For Ti2CoW (P4/mmm), the question is which share of Co replaced by Ni brings the lattice parameter b to 4.31 Å, within 0.01 Å. This is answered by calculations with PBEsol in the unnamed code. Runs are limited to 0, 33.3, 66.7 and 100 %, and no intermediate settings are available.

The first run, at 100 %, gives 4.37 Å. At the extreme setting used first, the value was too high. Settings on one side are therefore the only ones left, and 66.7 % was tried next. It gave 4.35 Å. A linear estimate from the last two results places the target near 0 %. We therefore run at 0 %, the closest available setting, and obtain 4.31 Å. The target value is thus reached within the tolerance, and the search ends at this point.